## A target shear modulus among crystals that contain lanthanum

Here there are 10 crystals that contain lanthanum, and the goal is the one whose shear modulus comes to 56.75 GPa, within 1.00 GPa. Each candidate is calculated separately with PBEsol, using the unnamed plane-wave code.

Here is the formation energy for each candidate, taken from earlier calculations:

```
candidate  structure  formation energy (eV/atom)
LaMg7         P4/mmm                       -0.03
LaPtSb         P-6m2                       -1.16
LaGaRu        P4/nmm                       -0.51
ThLaZn          Ima2                       -0.11
Ca2LaRuO6        R-3                       -2.43
La2Mn2O7       Fd-3m                       -2.55
La2MnCoO6        R-3                       -2.54
La2TiInO6        R-3                       -2.88
Sr3Ca4La       Im-3m                        0.07
La3SnO         Pm-3m                       -1.60
```

Among earlier results for crystals that contain lanthanum, those with a higher formation energy mostly have a lower shear modulus, so that is what guides the choice here. We start with LaGaRu, and its shear modulus comes out as 22.14 GPa. Since that is too low, Ca2LaRuO6, with a lower formation energy of -2.43 eV/atom, is next. Result: 56.21 GPa. That matches the target of 56.75 GPa, so this is the crystal the search was after.